### The biaxial strain in the (001) plane at which HfC (rock salt) reaches a target mean nearest-neighbour distance

We look for the biaxial strain in the (001) plane that brings the mean nearest-neighbour distance of HfC (rock salt) to 2.279 Å within 0.004 Å, using PBE in Quantum ESPRESSO. The set of possible settings consists of -3, -2, -1 and 0 % and nothing in between.

The first run, at 0 %, gives 2.326 Å. We know that stretching a crystal usually moves its atoms apart. With the current value too high, this points to −1 %, which yields 2.303 Å.

A linear estimate puts the target at about −2.0 %. The closest available setting is −2 %, which yields 2.280 Å. The result meets the target 2.279 Å within the tolerance, and we stop here after three runs.